**Identifying, among crystals that contain phosphorus, a crystal with a specified effective electron mass**

The search covers 12 crystals that contain phosphorus, of which one with an effective electron mass of 0.11 mₑ, to within 0.02 mₑ, is required. Each candidate is calculated individually with PBEsol in VASP. Previous calculations supply the following values of the minimum direct gap for the candidates.

```
candidate          minimum direct gap (eV)
Al2In2AsP3 (Amm2)                    1.219
BaZn2AsP (P3m1)                      0.472
Mg3SbP (P3m1)                        0.711
GaPO4 (C222_1)                       4.552
AlIn2SbP2 (Imm2)                     0.300
AlIn7AsP7 (Pm)                       0.581
Al3AsP2 (C222)                       1.361
Al2AsP (P-4m2)                       1.320
Al2AsPO8 (I-4)                       4.624
Ga4As2PN (I-4)                       0.421
AlP (wurtzite)                       2.331
Ga3InAs2P2 (Pmm2)                    0.576
```

Previous results for crystals that contain phosphorus indicate that the effective electron mass is mostly larger where the minimum direct gap is larger. This relation informs the selection.

For AlP, the first candidate, the calculation yields 0.32 mₑ. This result is too high, so a crystal with a smaller minimum direct gap is taken next: Mg3SbP, with a minimum direct gap of 0.711 eV. It gives 0.25 mₑ. Being too high, this value points to a crystal with a smaller minimum direct gap. Ga4As2PN, with 0.421 eV, is calculated next and gives 0.06 mₑ. A straight line through the last two results places the target at a minimum direct gap of about 0.497 eV. Of the remaining candidates, BaZn2AsP comes closest, with 0.472 eV, and gives 0.12 mₑ. Accordingly, this is the crystal that was looked for, and no further candidates need be examined.